At which strain along [11-20] under uniaxial stress does the transverse strain of MgZnO2 (P-3m1) come to -0.27 %, within 0.06 %? I tried to answer this with r2SCAN+D3(BJ)-ATM calculations in the unnamed plane-wave code. I could only run the calculations at -2.4, -1.2, +1.2 and +2.4 %, so the answer has to come from those settings.

I started at -2.4 % and got 0.62 %. So far the value was too high. It is well established that a crystal that is stretched in one direction usually shrinks across it, so the next setting to try was -1.2 %, and it gave 0.30 %. Fitting a straight line to the last two runs points to about +0.9 %. The nearest setting, +1.2 %, gives -0.29 %. This falls within the tolerance, and I stopped there.